## Selecting from crystals that contain lithium by effective electron mass

Our task is to find, among 16 crystals that contain lithium, a crystal whose effective electron mass is 0.723 mₑ, within 0.050 mₑ. Each candidate is calculated in turn with r2SCAN+rVV10, using VASP 6.6.1. We did not relax the structures with the same method: that step had already been done with r2SCAN.

Earlier calculations have already provided the band gap for all candidates. They are collected in the following table.

| candidate | structure | band gap (eV) |
|---|---|---|
| Li8Se3SO16 | P1 | 5.033 |
| NaLiBi2Te4 | I-4m2 | 0.553 |
| Na3LiO2 | Pn-3m | 3.069 |
| Rb3LiO2 | Pn-3m | 1.362 |
| LiBiTe2 | I4_1/amd | 0.452 |
| Li2SeO4 | P2_1/c | 4.978 |
| LiInSeS | I2_12_12_1 | 2.385 |
| K3LiO2 | Pn-3m | 1.960 |
| Cs2LiLuCl6 | R-3m | 5.851 |
| Li4SeSO8 | P-1 | 5.215 |
| Rb2LiLuCl6 | R-3m | 5.819 |
| Li8SeS3O16 | P1 | 5.539 |
| Li2TiWO6 | P4/mmm | 0.591 |
| Li2SO4 | P2_1/c | 6.837 |
| LiSbS3 | R3c | 0.691 |
| K2LiLuCl6 | R-3m | 5.670 |

For crystals that contain lithium, earlier results suggest that band gap and effective electron mass mostly rise together. A candidate with a larger band gap is therefore likely to have a larger effective electron mass, and we choose accordingly.

The first candidate is Rb2LiLuCl6, and its effective electron mass comes out as 0.893 mₑ. Since we are above the target, we choose a crystal with a smaller band gap. Li2SeO4, at 4.978 eV, gives 0.718 mₑ. That is close enough to the target of 0.723 mₑ, so this crystal is our answer.